I ask at which biaxial strain in the (100) plane the mean nearest-neighbour distance of ZnCu2GeSe4 (I-4) reaches 2.3341 Å, within 0.0010 Å, and answer this with LDA calculations in the unnamed plane-wave code. The settings available to me were -4.5, -3, -1.5 and 0 %, and I have no results in between.

A first calculation at -1.5 % results in 2.3501 Å.

At this point my result was too high. It is known that stretching a crystal usually moves its atoms apart, so the next setting I chose was -3 %, and it yielded 2.3416 Å.

Following a straight line through the last two runs, the target should lie near -4.3 %. The nearest available setting, -4.5 %, gives 2.3340 Å.

With 2.3340 Å at -4.5 %, the target of 2.3341 Å is reached after three runs.